Calculations with PET-MAD-S 1.6 in UPET 0.3.1 serve to determine the strain along [100] under uniaxial stress at which TaNbMoP3 (Amm2) reaches a uniaxial stress of 2.896 GPa, within 0.600 GPa. The accessible settings are limited to -2, -1, +1 and +2 %, and no intermediate values can be run.

Starting at +2 %, the result is 6.105 GPa. So far the result is too high, and more stretching needs more tensile stress. This points to -1 % as the next setting, which yields -2.914 GPa.

Using a straight line through the last two runs, the estimate is about +0.9 %. The nearest setting, +1 %, yields 2.992 GPa. That result lies within the tolerance, so the search stops here after three runs.